Screening crystals that contain oxygen by density

I looked for a crystal among 10 crystals that contain oxygen with a density of 7.018 g/cm³ within 0.080 g/cm³, calculating one candidate at a time with PBE in SIESTA 5.4.2.

The table gives the known mean atomic mass of each candidate.

| candidate | mean atomic mass (u) |
|---|---|
| Ca2TaFeO6 (P4/mmm) | 41.29 |
| Zr3SiO4 (Imm2) | 45.72 |
| CaLa2Cu2O6 (I4/mmm) | 49.18 |
| La2Sn2O7 (Fd-3m) | 57.02 |
| K2MgHfO4 (C2/m) | 43.12 |
| TiCrO3 (R-3) | 29.57 |
| LiInO (P4_222) | 45.92 |
| HfGeO3 (Amm2) | 59.82 |
| W3MoO12 (Amm2) | 52.47 |
| Li6AsPO8 (Pm) | 17.22 |

For crystals that contain oxygen, earlier results show a higher density mostly in those with a higher mean atomic mass. The search follows this.

First candidate: La2Sn2O7, giving 6.464 g/cm³. Below the target. HfGeO3 has a higher mean atomic mass, 59.82 u, and gives 6.971 g/cm³. So this crystal is the one that was wanted, and no further candidates need to be checked.